**Status of the search among crystals of space group P-43m for a wanted effective hole mass**

The task is to find, among 11 crystals of space group P-43m, a crystal whose effective hole mass is 0.477 mₑ to within 0.020 mₑ. Each candidate is calculated separately using GPAW with LDA.

The table below gives the minimum direct gap of each candidate, as known from earlier calculations.

```
candidate  minimum direct gap (eV)
AlB3P4                       0.864
TaAu3S4                      0.959
Al4AsP3                      1.134
Ga4As3P                      0.755
SnC7                         1.441
GaAl3As4                     1.243
ZrHf3O8                      4.341
AlGa3Sb4                     0.395
Mg3HgSe4                     1.380
Al3GaSb4                     0.696
Na2Mg3Te4                    2.111
```

Earlier results for crystals of space group P-43m indicate that the effective hole mass tends to be larger when the minimum direct gap is larger, so I chose candidates with this in mind. Starting with Al3GaSb4, I get 0.142 mₑ for the effective hole mass. The value is too low. So the next pick is SnC7, whose minimum direct gap is larger, at 1.441 eV. It gives 0.374 mₑ. From a linear estimate over the last two runs, the minimum direct gap should be about 1.772 eV. The closest remaining candidate is Na2Mg3Te4 at 2.111 eV, which gives 0.484 mₑ. This crystal meets the target of 0.477 mₑ, and I stopped the search here.